The target is a band gap of 3.80 eV for YScTi2O7 (C2), with a tolerance of 0.01 eV. The setting varied is the strain along [100] under uniaxial stress. Each run uses PBEsol in Quantum ESPRESSO 7.5. Calculations are available only at -2, -1, 0, +1 and +2 %.

Run 1 is at 0 % and gives 3.77 eV. The value so far is below the target. The direction of change is not yet known. A second run at -1 % gives 3.75 eV. The value moved away from the target. So the search turns to +2 %, on the other side. The value there is 3.82 eV. A linear estimate from the last two runs puts the target near +1.1 %. The closest setting that can be used is +1 %. The run there gives 3.80 eV. The tolerance is met. The search took four runs in total.